### Selecting from crystals that contain molybdenum by formation energy

Among 10 crystals that contain molybdenum, one with a formation energy of -0.5489 eV/atom, within 0.0700 eV/atom, is sought. Candidates are calculated one at a time with PBEsol in Quantum ESPRESSO 7.5. The table lists the mean nearest-neighbour distance for each candidate, taken from earlier calculations.

```
candidate,structure,mean nearest-neighbour distance (Å)
TiNbMo2,Cmmm,2.6937
AlWMo,I4mm,2.6707
LaMoP3,Ama2,2.4428
ZrMoCN,P3m1,2.2123
TaNbMoC2,R3m,2.1447
RhWMo2O8,Cmm2,1.9439
HfMoO5,Cm,1.8730
NbMo2,P-3m1,2.7363
Mo6SiGe,Pm-3,2.4991
W2MoSi3Ge3,C2,2.5978
```

Earlier results for crystals that contain molybdenum link mean nearest-neighbour distance and formation energy: where the mean nearest-neighbour distance is larger, the formation energy is mostly higher. This rule guides the search.

1. The search starts with RhWMo2O8, which gives -1.7542 eV/atom.
2. That is too low, so a crystal with a larger mean nearest-neighbour distance comes next: LaMoP3, with 2.4428 Å. It gives -0.4067 eV/atom.
3. Since the value is too high, ZrMoCN follows, with its smaller mean nearest-neighbour distance of 2.2123 Å. The result is -0.5477 eV/atom.

This crystal is the one that was looked for, so the search ends here.